**Setting the biaxial strain in the (001) plane to match a wanted band gap for Ta3NbO10 (Pm)**

We want to find the biaxial strain in the (001) plane at which Ta3NbO10 (Pm) has a band gap of 2.02 eV, give or take 0.02 eV. The runs use PBEsol in GPAW 26.7.0. The settings available for a run are -3.6, -2.4, -1.2 and 0 %, and nothing in between.

The first run, at -3.6 %, gives 2.20 eV. With the first run at the end of the range already too high, every remaining candidate lies on one side. The workflow picks -2.4 % and obtains 2.10 eV. Going by a straight line through the two latest results, the target should be at roughly -1.4 %. So we take -1.2 %, the nearest available, and obtain 2.03 eV. The result falls within the tolerance, which completes the search.